# Searching crystals of three elements for a target effective hole mass

Which of these 10 crystals of three elements has an effective hole mass of 1.899 mₑ, within 0.060 mₑ? I calculate the effective hole mass one candidate at a time, with r2SCAN in the unnamed plane-wave code.

Each candidate's band gap, taken from earlier calculations, is shown below.

```
candidate,structure,band gap (eV)
CdPbSe2,R-3m,0.6
NbInO4,Cmmm,2.5
WPbO4,I4_1/amd,4.0
TiPbN2,Ima2,2.1
TaAgO3,Fd-3m,1.4
ScTa3O9,Pnma,3.2
ScInN2,R3m,1.6
Cs2PtCl6,Fm-3m,2.3
YTaO4,P2/c,4.6
Li9Bi2Sb,Immm,0.9
```

My choice follows earlier results for crystals of three elements, in which the effective hole mass is mostly larger where the band gap is larger. Starting with ScInN2: 0.925 mₑ. That is below the target. Next is NbInO4, with a larger band gap of 2.5 eV. Result: 1.920 mₑ. This is the crystal I was looking for.